Search for the pressure at which Si (diamond) reaches a given volume per atom

For Si (diamond), the pressure is varied until the volume per atom comes to 19.3 Å³ within 0.1 Å³. Runs use VASP with PBEsol. Runs are possible only at 0, 1, 2 and 4 GPa.

A first run at 0 GPa yields 20.1 Å³. The value is too high, and pressure lowers the volume per atom. The next setting is therefore 1 GPa, with a result of 19.9 Å³. Drawing a straight line through the last two runs puts the target at about 4.0 GPa. The run at 4 GPa, nearest to it, gives 19.3 Å³. The result lies within the tolerance of the target, and the search stops after three runs.